Among 14 crystals that contain lead, one with an electronic permittivity of 8.4, within 0.2, is sought. Calculations use PBE in the unnamed plane-wave code, for one candidate at a time. The band gap of each candidate is known from earlier calculations. The values are listed below.

| candidate | structure | band gap (eV) |
|---|---|---|
| GePbCl4 | Pmn2_1 | 2.827 |
| Ca3PbF8 | P4/mmm | 4.715 |
| HfPbO3 | cubic perovskite | 2.393 |
| CdPb2F6 | I4/mmm | 3.384 |
| ZnPb3Se3S | R3m | 0.953 |
| PbTiO3 | P4mm | 1.969 |
| Pb2BrClF2 | P4mm | 3.020 |
| ZnPbSeS | R3m | 1.151 |
| TlPbI3 | Cmcm | 2.163 |
| GeSnPb2Cl8 | Pm | 2.886 |
| SnPbO3 | cubic perovskite | 1.044 |
| PbTiO3 | I4/mcm | 1.609 |
| PbSb2O6 | P-31m | 1.980 |
| SrPb2F6 | I4/mmm | 4.445 |

For crystals that contain lead, a larger band gap mostly goes with a lower electronic permittivity. The search uses this trend to pick candidates. The search begins with CdPb2F6, which gives an electronic permittivity of 3.3. Too low. The next candidate should have a smaller band gap. ZnPb3Se3S, at 0.953 eV, gives 8.8. From the last two results, a linear estimate gives a band gap of about 1.130 eV. Among the remaining crystals, ZnPbSeS is nearest, at 1.151 eV. The calculation gives 8.8. This lies above the target. We therefore try PbTiO3 (I4/mcm), whose band gap is larger, at 1.609 eV. Its result is 8.5. The crystal matches the target within the tolerance. The search ends.